## Screening crystals that contain calcium for a target effective hole mass

The task is to find, among 10 crystals that contain calcium, one with an effective hole mass of 0.31 mₑ, within 0.05 mₑ. Candidates are calculated one after another with rev-vdW-DF2 in VASP.

The following table collects the band gap of the candidates, as obtained in earlier calculations.

```
candidate          band gap (eV)
Ca2MgSe3 (Immm)              2.2
Ca2Bi2Se5 (P-3m1)            0.8
CaSb2O6 (P-31m)              2.7
Ca3SO6 (P2_1/m)              3.5
CaSnCl4 (P4/nmm)             2.8
CaPb2I6 (P3m1)               2.3
CaGeCl4 (P4/nmm)             3.0
CaZnBr4 (P2/m)               2.8
CaTe (rock salt)             1.5
Ca2MgS3 (Immm)               2.5
```

The choice is guided by earlier results for crystals that contain calcium, in which a larger band gap mostly goes with a larger effective hole mass. Starting with CaPb2I6, we obtain 1.03 mₑ. The result lies above the target, so we pick CaTe, whose band gap of 1.5 eV is smaller. Its result is 0.32 mₑ. That is within the tolerance, so the search ends with this crystal.